The aim was to identify the biaxial strain in the (010) plane at which FeCoB2 (P2_1/m) has a maximum atomic spin moment of 0.711 μB, within 0.010 μB. To this end, PBEsol calculations were carried out with GPAW. The search is limited to the values -1.2, 0, +1.2 and +2.4 %, at which calculations can be performed.

The first calculation, performed at 0 %, yielded 0.809 μB.

As the result exceeded the target and one run does not indicate the direction, a second calculation was performed at +2.4 %, yielding 0.964 μB.

The target is reached at about -1.5 % according to a straight line through the last two results. At -1.2 %, the closest available setting, 0.706 μB was found.

Agreement within the tolerance was thereby reached after three runs, and the search was ended.

The table below gives all of the preceding runs, arranged in the order of their execution.

| strain (%) | max. spin moment of an atom (μB) |
|---|---|
| 0 | 0.809 |
| 2.4 | 0.964 |
| -1.2 | 0.706 |